Adjusting the share of Al replaced by Ga to set the electronic permittivity of Al2O3 (R3m)

The question here is which share of Al replaced by Ga brings the electronic permittivity of Al2O3 (R3m) to 3.26 within 0.05, and we address it with PBEsol in VASP. Only the settings 0, 25, 50, 75 and 100 % were available for the calculations, and any answer must be drawn from them.

We begin at 50 %, which yields 3.79.

Since the value is too high and one point gives no direction, we try 75 % next, which yields 4.07.

The straight line through the two latest points crosses the target at about 3 %, and the nearest available setting, 0 %, yields 3.29.

The value is therefore acceptable, and the search concludes after three runs in total.